This entry seeks a crystal with a mean nearest-neighbour distance of 2.65 Å, within 0.02 Å, among 14 crystals of space group R3m. Each candidate is calculated in turn with PBEsol, using VASP 6.6.1. The mean atomic mass of each candidate is already known and is listed below.

\begin{tabular}{lr}
\hline
candidate & mean atomic mass (u) \\
\hline
SiSn2Pb & 118 \\
Zn3CdSe3S & 72 \\
TiWCO & 65 \\
ZnSiSbAs & 73 \\
Sc2GaPt8Sb & 154 \\
Co2PtRu2Si10 & 53 \\
Nb3VC2N2 & 48 \\
In2B3Sb5 & 87 \\
Cd5Hg2S7 & 85 \\
Al5B2As7 & 49 \\
AgAu4PdSn2 & 155 \\
AlHgAsSe & 95 \\
Co2Cu3AgSb2 & 82 \\
LiSbSO & 44 \\
\hline
\end{tabular}

In earlier results for crystals of space group R3m, those with a higher mean atomic mass have mostly shown a larger mean nearest-neighbour distance. The search makes use of this.

Sc2GaPt8Sb is taken first. Its mean nearest-neighbour distance is 2.70 Å. The result exceeds the target. The next candidate is therefore SiSn2Pb, whose mean atomic mass is lower at 118 u, and it yields 2.69 Å. With the result above the target, AlHgAsSe follows, having a mean atomic mass of 95 u, which is lower. Its result is 2.46 Å. Outcome: no match found. The results gathered, taken together with the rule that steered the search, place the mean atomic mass of the wanted crystal between 95 u and 118 u. No remaining candidate has a mean atomic mass in that interval. Closest result: SiSn2Pb, with 2.69 Å.